The question addressed here is at which biaxial strain in the (100) plane the mean nearest-neighbour distance of Ga2O3 (C2/m) reaches 1.873 Å, within 0.001 Å, and it is answered by PBEsol calculations in VASP. Calculations are available only at -2.4, -1.2, 0, +1.2 and +2.4 %, so the answer can be given only in terms of these settings.

At -2.4 %, the initial run produces 1.855 Å.

It is established that stretching a crystal usually moves its atoms apart. As the value found up to this point is too low, the search continued at -1.2 %, where the calculation gave 1.861 Å.

Drawing a straight line through the two most recent runs places the target at roughly +1.2 %, so the next run is made at the nearest available setting, +1.2 %, and gives 1.870 Å.

A straight line through the last two runs reaches the target at about +2.0 %. The nearest available setting is +2.4 %, which gives 1.873 Å.

This lies within the tolerance of the target, and the search therefore ends here.

The table below summarises these runs, each listed in its place in the sequence of the work.

| strain (%) | mean nearest-neighbour distance (Å) |
|---|---|
| -2.4 | 1.855 |
| -1.2 | 1.861 |
| 1.2 | 1.870 |
| 2.4 | 1.873 |